Target: minimum direct gap of WMoTeS3 (single layer) equal to 1.17 eV, within 0.01 eV. The biaxial strain in its plane needed is found from WC calculations in Quantum ESPRESSO 7.5. The crystal structures had been relaxed beforehand with r2SCAN. Calculations can be carried out at 0, +0.8, +1.6 and +3.2 % and at no other settings.

Starting at +1.6 %, a value of 1.30 eV is found.

Too high, but one run does not show which way to go. At 0 %, 1.40 eV is obtained.

The last two runs, joined by a straight line, put the target near +3.68 %. At +3.2 %, the nearest available setting, 1.17 eV is obtained.

This falls within the tolerance, so no further settings were tried.

The table below lists each run described above, in the sequence in which it was made.

| strain (%) | minimum direct gap (eV) |
|---|---|
| 1.6 | 1.30 |
| 0 | 1.40 |
| 3.2 | 1.17 |